Using PBEsol in Quantum ESPRESSO, we look for the biaxial strain in the (0001) plane that brings the electronic permittivity of RbAu3Se2 (P-3m1) to 7.06, within 0.03. The runs are restricted to 0, +1.2, +2.4 and +3.6 %. No other settings can be used.

Starting at 0 %, the result is 7.46.

The first setting tried sits at the edge of the range, and the result was too high. Only settings on one side are left to try. +2.4 % comes next and yields 7.06. This meets the target of 7.06 within the tolerance, so no further runs are needed.